The task is to find the biaxial strain in the (001) plane that brings the density of states near the Fermi level of HfVSiGe (Pmm2) to 0.60 states/eV per atom, within 0.01 states/eV per atom. Each run is a PBEsol calculation in GPAW 26.7.0. Runs are available only at 0, +1.2, +2.4 and +3.6 %.

We begin at 0 %. The result is 0.69 states/eV per atom. The first run used an extreme setting. Its value is too high. Only settings on one side remain. The next run uses +2.4 %. It gives 0.54 states/eV per atom. Fitting a straight line to the last two runs gives about +1.4 %. So the next run is at +1.2 %. It gives 0.60 states/eV per atom. That result is close enough to the target of 0.60 states/eV per atom. The search stops here.